Minimum direct gap of SrCaTaGaO6 (I-4) as a function of biaxial strain in the (001) plane

Calculations with GPAW at the PBE0@PBE level are used to find the biaxial strain in the (001) plane at which SrCaTaGaO6 (I-4) has a minimum direct gap of 6.793 eV ± 0.004 eV. The calculations use structures previously relaxed with r2SCAN. Runs exist for 0, +1.2, +2.4 and +3.6 % only. Other settings are not covered.

The search starts at 0 %, which gives 6.830 eV. +2.4 % is run second. The first run used an extreme setting and gave too high a value, which leaves only settings on one side. The value for +2.4 % is 6.769 eV. The last two runs, joined by a straight line, give an estimate of +1.5 %. At +1.2 %, the nearest setting available, the result is 6.794 eV. The result matches 6.793 eV within the tolerance. The search ends after three runs.